Task: among 14 crystals of space group F-43m, find one with a net spin moment per atom of 0.328 μB, within 0.070 μB. Each candidate is calculated in turn with PBE in the unnamed plane-wave code.

We already have the mean nearest-neighbour distance of each candidate from earlier calculations. They are listed below.

| candidate | mean nearest-neighbour distance (Å) |
|---|---|
| TiNbCo4 | 2.49 |
| GdCdHgPt | 3.05 |
| SrLiTiH6 | 1.97 |
| FeCuIr4Se8 | 2.47 |
| GdMgHgPt | 3.03 |
| CuSO4 | 1.56 |
| BaSrHfRuO6 | 2.19 |
| NbCo4Mo | 2.49 |
| BaSrTiRuO6 | 2.15 |
| LiTiPbH6 | 1.93 |
| Cr4AlCuTe8 | 2.66 |
| CoRe2Si | 2.59 |
| LiMn4CuS8 | 2.30 |
| GaMo4S8 | 2.34 |

Earlier results for crystals of space group F-43m show that a larger mean nearest-neighbour distance mostly goes with a larger net spin moment per atom. We use this to choose.

First candidate: GdMgHgPt. Result: 1.782 μB.

That is too high. So a crystal with a smaller mean nearest-neighbour distance is next: SrLiTiH6, with 1.97 Å. It gives 0.111 μB.

Draw a straight line through the last two results. It meets the target at a mean nearest-neighbour distance of about 2.11 Å. So we try BaSrTiRuO6, whose mean nearest-neighbour distance is 2.15 Å. It gives 0.200 μB.

From the last two results, a straight line points to a mean nearest-neighbour distance near 2.41 Å. FeCuIr4Se8 is nearest among the rest, at 2.47 Å. It gives 0.290 μB.

This crystal matches the target. The search ends.